For GeO2 (rutile), the shear strain between [100] and [001] is varied until the mean nearest-neighbour distance is within 0.0020 Å of 1.8810 Å. All runs use PBE in CP2K. Calculations are available only at 0, +2.25, +4.5 and +6.75 %.

The search starts at 0 %, which gives 1.9099 Å. After the first run, at a boundary setting, the value exceeded the target. The search continues on the one remaining side with +2.25 %, which yields 1.8979 Å. A straight line through the last two runs reaches the target at about +5.4 %. The nearest available setting is +4.5 %, which gives 1.8862 Å. The change was in the right direction but short of the target. At +6.75 %, the result is 1.8750 Å. The search ends without a match. The target 1.8810 Å lies between the results for the adjacent settings +4.5 % and +6.75 %, and both are outside the tolerance. +4.5 % comes closest (1.8862 Å). A straight line between the two results gives about +5.5 %.